**Finding the thickness of a film with (001) faces that gives HfC (rock salt) its target surface energy**

The question for HfC (rock salt) is at which thickness of a film with (001) faces its surface energy reaches 1.982 J/m², within 0.007 J/m². We answer it with PBEsol calculations in GPAW 26.7.0. Keep in mind that the calculations can only be done at 4.6, 9.2, 13.8 and 18.4 Å.

The first run, at 18.4 Å, gives 1.955 J/m².

Run one was already at the end of the range, and the value was too low. That leaves one direction to go, so the next run used 13.8 Å. Result: 1.958 J/m².

The step helped but did not reach the target, so the next run goes further, to 9.2 Å. It comes out at 1.985 J/m².

Good enough: it is inside the tolerance band around 1.982 J/m², so no further runs are needed.